Calculations with PET-OMAD-S, run in UPET 0.3.1, are used here to find the thickness of a film with (10-10) faces that brings the mean nearest-neighbour distance of Nb2N (P-31m) to 2.114 Å within 0.004 Å. The search is confined to 4.6, 9.1, 13.7 and 18.2 Å, as these are the only settings at which runs can be made.

The first run, at 4.6 Å, gives 2.045 Å. With the first run at a limit of the range and its value too low, the remaining candidates all lie on one side. Trying 9.1 Å next gives 2.089 Å. The direction was right but the distance was not, so 13.7 Å comes next, with a result of 2.106 Å. The last step went the right way but not far enough, so the next run goes further, to 18.2 Å. It gives 2.116 Å. That is within the tolerance, so the search ends after four runs.